## Worked exercise: finding the biaxial strain in the (001) plane that gives Zr2TiMoN4 (I-4m2) a chosen strain normal to the plane

Problem: at which biaxial strain in the (001) plane does the strain normal to the plane of Zr2TiMoN4 (I-4m2) reach 0.481 %, within 0.080 %? We answer this with calculations using PET-OMAD-S in UPET 0.3.1. Runs are possible only at the settings -2, -1, +1 and +2 %.

We begin at +2 %. The result is -0.703 %.

Physics helps here: a crystal that is stretched in a plane usually gets thinner across it. The current value is too low. So we move to +1 %. Its result is -0.378 %.

From the last two points, a straight line predicts the target at roughly -1.6 %. We choose -2 %, which is closest. The result is 0.866 %.

The linear estimate is -1.1 %. Of the available settings, -1 % is nearest. It yields 0.426 %.

The tolerance is met. The search took four runs.

The table that follows repeats each run described above. The runs are given in the order in which they were made.

```
strain (%),normal strain (%)
2,-0.703
1,-0.378
-2,0.866
-1,0.426
```